Calculations with r2SCAN in GPAW are made, one candidate after another, to find which of 15 films that contain sulfur reaches an electron affinity of 4.5 eV within 0.1 eV. The band gap of each candidate, known from earlier calculations, is listed in the table below.

\begin{tabular}{lrrr}
\hline
candidate & crystal structure & film & band gap (eV) \\
\hline
Cd4TeSeS2(010) & Cm & 6.4 Å & 2.12 \\
CuSiAsS(11-20) & R3m & 9.4 Å & 0.45 \\
Pb2TeS(11-20) & R-3m & 8.7 Å & 1.41 \\
NaYS2(11-20) & R-3m & 5.9 Å & 2.02 \\
ZnHgSeS(11-20) & P3m1 & 8.1 Å & 1.78 \\
HfTiS4(010) & Cmmm & 16.8 Å & 0.36 \\
AlGaS3(010) & Cc & 12.8 Å & 2.49 \\
Ca3SeS2(11-20) & P-6m2 & 6.0 Å & 2.23 \\
CdHgS2(100) & Pmn2\_1 & 12.7 Å & 1.46 \\
BaSnS2(010) & P2\_1/c & 6.2 Å & 2.48 \\
ZnHgS2(11-20) & R3m & 4.0 Å & 2.22 \\
ZnS(001) & P4\_2/mnm & 3.8 Å & 3.74 \\
MgCdSeS(11-20) & P3m1 & 6.3 Å & 2.88 \\
CaSO4(001) & Cmcm & 3.5 Å & 5.62 \\
CsLuS2(11-20) & R-3m & 5.9 Å & 2.20 \\
\hline
\end{tabular}

Earlier results for films that contain sulfur show that those with a larger band gap mostly have a smaller electron affinity. This guides the choice of candidates.

The first candidate is Ca3SeS2(11-20), for which the electron affinity comes out as 2.3 eV. Since the value is too low, CuSiAsS(11-20) is calculated next, its band gap (0.45 eV) being smaller. The result is 4.8 eV. The value lies above the target. The search therefore turns to CdHgS2(100), whose band gap of 1.46 eV is larger, and obtains 4.5 eV. Since this result is within the tolerance, the crystal in question is the one looked for.